**Which share of Ni replaced by Co gives NiH (rock salt) the density I wanted**

I searched for the share of Ni replaced by Co at which the density of NiH (rock salt) comes to 7.99 g/cm³, with a tolerance of 0.01 g/cm³, running PBEsol in GPAW. Runs are only possible at 0, 25, 50, 75 and 100 %, so I'll stick to those.

I started at 100 % and got 8.12 g/cm³. With the first run placed at one end of the range of settings and its result too high, all remaining candidates lie on a single side. Among them, 50 % comes next, and it gives 8.04 g/cm³. Linearly, the last two runs point to about 19 %. I used 25 %, the nearest available setting, which comes out at 8.03 g/cm³. That step went the right way but not far enough, so I went further, to 0 %. It gives 7.99 g/cm³. That is within the tolerance, so I stopped there.